Among 12 crystals with the spinel structure, a volume per atom of 27.4 Å³ (tolerance 0.4 Å³) is sought. Each candidate is calculated in turn with MACE-MPA-0 using MACE 0.3.16. Each candidate's mean atomic mass is available in advance, as listed here.

```
candidate  mean atomic mass (u)
Na2WO4                       42
MnCr2S4                      41
LiTi2S4                      33
ZnGa2O4                      38
Mg2SnO4                      33
MnIn2O4                      50
FeNi2S4                      43
In2FeS4                      59
MgSc2O4                      25
Co2SiO4                      30
In2CdSe4                     94
Cr2CoO4                      32
```

Earlier results for crystals with the spinel structure show that those with a higher mean atomic mass mostly have a larger volume per atom. This guides the choice.

1. For Mg2SnO4, the first candidate, the volume per atom comes out as 11.6 Å³.
2. The result falls short of the target. Next is a crystal with a higher mean atomic mass, In2CdSe4 (94 u), which gives 27.6 Å³.

It matches the target of 27.4 Å³. Search complete after two runs.